We want the biaxial strain in the (0001) plane that brings the mean nearest-neighbour distance of Hf2TeSeS2 (P3m1) to 2.605 Å, allowing 0.001 Å either way. Calculations with PBE+D3(BJ) in VASP settle this. The settings we can compute are limited to -1.2, 0, +1.2 and +2.4 %.

To begin with, we calculate at 0 % and get 2.613 Å. So far the result is too high. We know that stretching a crystal usually moves its atoms apart, and that points the search toward -1.2 %. The run with -1.2 % gave 2.605 Å. That falls within the tolerance, which finishes the search after two runs.